I ask at which biaxial strain in the (100) plane the mean nearest-neighbour distance of Al5GaSb2As4 (P1) reaches 2.5001 Å, within 0.0020 Å, and answer it with PBE calculations in VASP. Calculations can be done at -2, -1, 0, +1 and +2 % and at no other settings.

The first run, at +1 %, gives 2.5241 Å.

So far the result is too high. It is known that stretching a crystal usually moves its atoms apart. This points me to −1 %, and that run gives 2.5080 Å.

Drawing a straight line through the two latest results, I expect the target at roughly −2.0 %. The nearest setting I can use is −2 %. It gives 2.4998 Å.

This meets the target of 2.5001 Å within the tolerance, so no further run is needed.